# Search over strain along [1-100] under uniaxial stress for a chosen uniaxial stress of WMoSe2S2 (P-6m2)

Goal: a uniaxial stress of -3.75 GPa for WMoSe2S2 (P-6m2), within 0.40 GPa, by adjusting the strain along [1-100] under uniaxial stress. All runs use PET-OMat-S+D3(BJ) in UPET. The available settings are -2, -1, +1 and +2 %. I cannot run the calculation at any other value.

Starting at +1 %, I get 1.84 GPa.

The value so far is too high. Since more stretching needs more tensile stress, I moved to -1 %, which gave -1.94 GPa.

Drawing a straight line through the last two points, I expect the target at about -2.0 %. The run at -2 %, the nearest setting, gives -3.97 GPa.

With that, the target is met and no further runs are needed.